Task: find the biaxial strain in the (001) plane at which the volume per atom of AlSiGeO6 (P2) reached 16.030 Å³, within 0.010 Å³. Calculations were run with PET-OMAD-S in UPET. Settings available for the runs: -1.6, -0.8, 0, +0.8 and +1.6 %. Nothing in between could be run.

The first run, at +0.8 %, gave 16.067 Å³. Since the value was too high and stretching a crystal usually gives it more volume, the setting was moved to 0 %. That run gave 16.007 Å³. Neither 0 % nor +0.8 % gave a result within the tolerance, although the target of 16.030 Å³ fell between them and no setting lay between the two. The nearest result was 16.007 Å³, from 0 %. Interpolating linearly between them gave an estimate of about +0.31 %.